Our target is an entropy at 298 K of 40.1 J/(K·mol of atoms) for CdSe (wurtzite), within 0.3 J/(K·mol of atoms). We vary the share of Cd replaced by Zn and calculate each setting with PET-OMAD-S in UPET. We restrict the search to 25, 50, 75 and 100 %, since the setup allows runs at these settings only.

The first result is 42.0 J/(K·mol of atoms), at 25 %. At the outermost setting the first run gives a value that is too high. The remaining candidates all lie on one side, and the next run, with 50 %, gives 40.2 J/(K·mol of atoms). This falls within the tolerance, which completes the search in two runs.